Choosing the biaxial strain in the (10-10) plane for Ge (P6_3/mmc) to reach a set mean nearest-neighbour distance

This search looks for the biaxial strain in the (10-10) plane that brings the mean nearest-neighbour distance of Ge (P6_3/mmc) to 2.4518 Å, with a tolerance of 0.0020 Å, using LDA calculations run in SIESTA. We were able to run the calculations at -2.4, -1.6, -0.8 and 0 %, and at no other settings.

A first calculation at -1.6 % gives a value of 2.4294 Å. Because stretching a crystal usually moves its atoms apart, a result that is too low tells us which side of the range to try next. We therefore choose 0 % and obtain 2.4510 Å. The search is therefore complete after two runs.